This memo tracks a search over 17 crystals of space group P1. Target volume per atom: 29.08 Å³, within 0.40 Å³. Runs use rev-vdW-DF2 in VASP 6.6.1, one crystal at a time.

The mean atomic mass of each candidate is already known:

```json
[
  {"candidate": "Si4TeS7", "mean atomic mass (u)": 38.70},
  {"candidate": "BiSbS4", "mean atomic mass (u)": 76.50},
  {"candidate": "SnPb2O4", "mean atomic mass (u)": 85.30},
  {"candidate": "In4Se3S", "mean atomic mass (u)": 91.03},
  {"candidate": "TaNbS4", "mean atomic mass (u)": 67.02},
  {"candidate": "P8TeSe11", "mean atomic mass (u)": 62.20},
  {"candidate": "P8Se11O", "mean atomic mass (u)": 56.62},
  {"candidate": "Sn8Se7S", "mean atomic mass (u)": 95.91},
  {"candidate": "Re2S4Cl5", "mean atomic mass (u)": 61.63},
  {"candidate": "Sn4SeS3", "mean atomic mass (u)": 81.25},
  {"candidate": "H2SeO3", "mean atomic mass (u)": 21.50},
  {"candidate": "Sn3Sb6Te7Se5", "mean atomic mass (u)": 113.08},
  {"candidate": "Ge4Sn4SeS7", "mean atomic mass (u)": 66.80},
  {"candidate": "Si2Sb2Te3S3", "mean atomic mass (u)": 77.87},
  {"candidate": "Re2Se4Cl5", "mean atomic mass (u)": 78.69},
  {"candidate": "Bi3Sb3Te3Se4S2", "mean atomic mass (u)": 117.00},
  {"candidate": "GeSn3Se4S4", "mean atomic mass (u)": 72.74}
]
```

Earlier results for crystals of space group P1 show that a higher mean atomic mass mostly goes with a larger volume per atom. This guides the choice.

Si4TeS7 is calculated first and gives 25.85 Å³. Below target. Next candidate: P8Se11O, whose mean atomic mass is higher at 56.62 u. Result: 23.63 Å³. P8Se11O went the wrong way. So the mean atomic mass is not all that counts. We go on. Since the value fell short of the target, SnPb2O4 was chosen for its higher mean atomic mass of 85.30 u. The result was 18.15 Å³. The run on SnPb2O4 did not follow the mean atomic mass trend. The result moved away from the target. The search goes on. Since the value lies below the target, the search picks Bi3Sb3Te3Se4S2, whose mean atomic mass of 117.00 u is higher. It gives 29.29 Å³. That matches the target of 29.08 Å³. This is the crystal sought.